Using PBEsol+D3(BJ)-ATM in the unnamed plane-wave code, the band gap is calculated candidate by candidate until one of the 8 crystals that contain tellurium comes within 0.050 eV of 1.222 eV.

From earlier calculations, the candidates have the following values of the volume per atom.

```json
[
  {"candidate": "Mg4TeSe3", "structure": "Pm-3m", "volume per atom (Å³)": 20.9},
  {"candidate": "HgZnTe2", "structure": "P-4m2", "volume per atom (Å³)": 30.0},
  {"candidate": "ZnTe", "structure": "zinc blende", "volume per atom (Å³)": 27.0},
  {"candidate": "TiTe2", "structure": "CdI2 type", "volume per atom (Å³)": 23.7},
  {"candidate": "ZnHg3Te4", "structure": "P-43m", "volume per atom (Å³)": 31.7},
  {"candidate": "Zn3HgTe4", "structure": "P-43m", "volume per atom (Å³)": 28.5},
  {"candidate": "GaInTe2", "structure": "P-6m2", "volume per atom (Å³)": 30.6},
  {"candidate": "HgTe", "structure": "zinc blende", "volume per atom (Å³)": 33.4}
]
```

For crystals that contain tellurium, earlier results suggest that the band gap is mostly smaller where the volume per atom is larger. Candidates are chosen with this in mind. First in line is ZnHg3Te4, with a band gap of 0.000 eV. The result falls short of the target. Moving to a smaller volume per atom, the next candidate is TiTe2 (23.7 Å³), which gives 0.000 eV. Since the value is below the target, a candidate with a smaller volume per atom is chosen: Mg4TeSe3, at 20.9 Å³. Its result is 1.256 eV. The search ends here, since this crystal meets the target of 1.222 eV.